### Which of the crystals of space group Pm-3m has the wanted maximum zone-centre phonon frequency without LO shift

The search covers 12 crystals of space group Pm-3m, looking for a maximum zone-centre phonon frequency without LO shift of 415.56 cm⁻¹ give or take 10.00 cm⁻¹. Each candidate is calculated in turn, with PET-OMat-S in UPET.

The volume per atom of every candidate is already known from earlier calculations. The values are these.

| candidate | volume per atom (Å³) |
|---|---|
| CdSn3S4 | 24.0 |
| LiCo3C | 10.3 |
| AlFe3Ge | 16.4 |
| AlFe3C | 10.4 |
| Sc3AlN | 17.3 |
| Cr3GaN | 11.2 |
| AlFe3Si | 14.4 |
| Fe3GeC | 10.3 |
| Mn3AlC | 11.0 |
| Hf3InN4 | 12.1 |
| Sc3InB | 20.6 |
| Zr3VC4 | 12.1 |

In earlier results for crystals of space group Pm-3m, the maximum zone-centre phonon frequency without LO shift was mostly lower where the volume per atom was larger. This rule, limited to crystals of space group Pm-3m, informs the selection.

Starting with Mn3AlC, the result is 726.26 cm⁻¹. Above the target, so the search moves to a larger volume per atom. Sc3InB, with 20.6 Å³, gives 414.95 cm⁻¹. Having found the crystal that meets the target, the search stops after two runs.